### Setting the mean nearest-neighbour distance of ZnCN2 (I-42d) by adjustment of the share of Zn replaced by Mg

We seek the share of Zn replaced by Mg at which ZnCN2 (I-42d) attains a mean nearest-neighbour distance of 1.4238 Å, within 0.0007 Å, using r2SCAN calculations in VASP. Calculations are, however, available only at 0, 25, 50, 75 and 100 %, so the answer must be drawn from these settings alone.

We begin at 0 %, which gives 1.4137 Å. 50 % is taken next, because the first run, made at the outermost setting, returned a value that was too low and so left only one direction open. The value at 50 % is 1.4212 Å.

A straight line through the last two runs reaches the target at about 67 %. The nearest available setting is 75 %, which gives 1.4239 Å. The target of 1.4238 Å is thereby met to within the tolerance, and the search stops here.